**Finding the biaxial strain in the (001) plane at which Mg3Zn2O5 (C2/m) reaches a target in-plane stress**

At which biaxial strain in the (001) plane does the in-plane stress of Mg3Zn2O5 (C2/m) reach -3.195 GPa, within 0.600 GPa? We answer this with rigid-ion Morse calculations in LAMMPS. The available settings are -1.6, -0.8, +0.8 and +1.6 %. Runs at any other setting are not possible.

Our first calculation is at +1.6 %. It yields 5.076 GPa. From physics we know that more stretching needs more tensile stress. The current value is too high, so we move to -0.8 %. The result is -2.886 GPa. This meets the target. The search is over after two runs.